**Crystals of space group Imma that contain silver: search by formation energy**

The task is to find, among 9 crystals of space group Imma that contain silver, one with a formation energy within 0.040 eV/atom of -0.352 eV/atom. Each candidate requires a separate PBEsol calculation in VASP 6.6.1. Earlier calculations give the following values of volume per atom for the candidates.

| candidate | volume per atom (Å³) |
|---|---|
| CuAgO4 | 12.723 |
| LaAg2 | 23.236 |
| CuAgHg | 16.799 |
| MgCuAg | 16.268 |
| CdCuAg | 16.420 |
| InCuAg | 16.884 |
| ZrCrAgS4 | 19.644 |
| TiCrAgS4 | 18.390 |
| ZrAlAg | 17.780 |

Earlier results for crystals of space group Imma that contain silver show that those with a larger volume per atom mostly have a lower formation energy. This guides the choice of the next candidate.

TiCrAgS4 is calculated first. Its formation energy is -0.854 eV/atom. The value is below the target, which calls for a smaller volume per atom. MgCuAg, at 16.268 Å³, gives -0.096 eV/atom. A linear estimate gives about 16.985 Å³ for the volume per atom required. Among the candidates not yet calculated, InCuAg is closest at 16.884 Å³. Its result is 0.035 eV/atom. The result for InCuAg moved away from the target, contrary to the rule of thumb, so the volume per atom does not determine the outcome alone. The search continues. Since the value lies above the target, ZrAlAg is chosen for its larger volume per atom of 17.780 Å³. It yields -0.327 eV/atom. The tolerance is met, and this crystal is the one looked for. The search took four runs.